A hunt through crystals of space group P-3m1 for a given maximum zone-centre phonon frequency without LO shift

There are 10 crystals of space group P-3m1 to choose from. We want one with a maximum zone-centre phonon frequency without LO shift of 574.9 cm⁻¹, give or take 30.0 cm⁻¹. Each candidate is calculated in turn with MACE-MPA-0 in MACE. Earlier calculations supply one number per candidate: its volume per atom. The table gives these numbers.

```
candidate	volume per atom (Å³)
TiZnAg2O4	12.81
ZrHfTaN3	11.57
GaIn2SbAs2	23.70
Rb3I2Br	48.47
NbCrMo2N4	9.88
Sr3Ti2SnO9	12.74
ZrTi2Pb3S9	23.50
Ba3HfTi2O9	13.67
NbMnP2	14.24
Ca3Sc2HfO9	13.86
```

Earlier results give a useful hint, at least for crystals of space group P-3m1. The volumes per atom and maximum zone-centre phonon frequencies without LO shift mostly move in opposite directions. So a candidate with a larger volume per atom likely has a lower maximum zone-centre phonon frequency without LO shift.

1. The first candidate is Sr3Ti2SnO9. Its maximum zone-centre phonon frequency without LO shift comes out at 783.6 cm⁻¹.
2. That is too high. So the next crystal should have a larger volume per atom. We pick ZrTi2Pb3S9, with 23.50 Å³. It gives 456.5 cm⁻¹.
3. That falls short. Next is NbMnP2, whose volume per atom is smaller at 14.24 Å³. The calculation yields 324.4 cm⁻¹.
4. The rule of thumb fails for NbMnP2. Its result lies further off. Clearly the volume per atom is not the only factor, so the search goes on. To bring the value up, we need a smaller volume per atom. TiZnAg2O4 has 12.81 Å³ and gives 556.1 cm⁻¹.

That is close enough to 574.9 cm⁻¹. The search among the crystals ends here.